The aim is to identify which of 12 point defects in crystals that contain gallium has a maximum gap near the Fermi level of 1.102 eV, to within 0.100 eV. The maximum gap near the Fermi level is calculated with r2SCAN+rVV10 in the unnamed code, one candidate at a time. Earlier calculations provide the distance to the site's neighbours for every candidate. These values are collected below.

| candidate | crystal structure | defect | mean distance to neighbours (Å) |
|---|---|---|---|
| GaBO3 | R-3c | Si-doped, cell of 40 atoms | 1.67 |
| InGaZnO4 | R3m | Mn-doped, cell of 49 atoms | 2.07 |
| ZnGa2O4 | spinel | Bi-doped, cell of 28 atoms | 2.20 |
| Ga3InTeSe3 | P3m1 | Sn-doped, cell of 32 atoms | 2.65 |
| LuYGa2O6 | Imm2 | 8.33% Cl | 2.48 |
| Al2GaInTeSe3 | – | Pb-doped, sheet, cell of 32 atoms | 2.82 |
| GaSb | zinc blende | Al-doped, cell of 54 atoms | 2.66 |
| Ga2Te5 | I4/m | Pb-doped, cell of 56 atoms | 2.98 |
| Ga3InN4 | P6_3mc | Al-doped, cell of 32 atoms | 1.91 |
| AlGa3P4 | P-43m | Sn-doped, cell of 32 atoms | 2.52 |
| Ga3InS4 | P3m1 | Pb-doped, cell of 32 atoms | 2.68 |
| GaP | wurtzite | B-doped, cell of 36 atoms | 2.06 |

The choice of candidates draws on earlier results for point defects in crystals that contain gallium, which indicate that a larger distance to the site's neighbours mostly goes together with a smaller maximum gap near the Fermi level. The calculation for LuYGa2O6 with 8.33% Cl, taken first, gives 3.368 eV. This value is too high, so a crystal with a larger distance to the site's neighbours is considered next: Pb-doped Ga2Te5, whose distance to the site's neighbours is 2.98 Å. It gives 0.491 eV. The straight line defined by the last two results reaches the target at a distance to the site's neighbours of approximately 2.87 Å. The next calculation is therefore made for Pb-doped Al2GaInTeSe3, whose distance to the site's neighbours of 2.82 Å is closest, and gives 1.117 eV. This crystal is therefore the one that was sought, and the search ends after three runs.